### Finding the biaxial strain in the (0001) plane that sets the minimum direct gap of Mo4SeS7 (P3m1)

Target: a minimum direct gap of 1.323 eV ± 0.010 eV for Mo4SeS7 (P3m1). Setting varied: biaxial strain in the (0001) plane. Method: PBE+D3(BJ) in GPAW. Runs are available only at -1.5, -1, -0.5 and 0 %.

The first run, at 0 %, gives 1.229 eV.

With the first run at an end of the range and its result too low, the remaining candidates lie on one side. −1 % is run next and gives 1.358 eV.

A linear estimate from the last two runs puts the target near −0.73 %. The closest setting available is −0.5 %, and it yields 1.292 eV.

No setting meets the target. The neighbours −1 % and −0.5 % bracket 1.323 eV without either falling within the tolerance. −0.5 % comes closest, at 1.292 eV, and linear interpolation places the target near −0.73 %.

The runs described above are summarized below in chronological order.

```
strain (%),minimum direct gap (eV)
0,1.229
-1,1.358
-0.5,1.292
```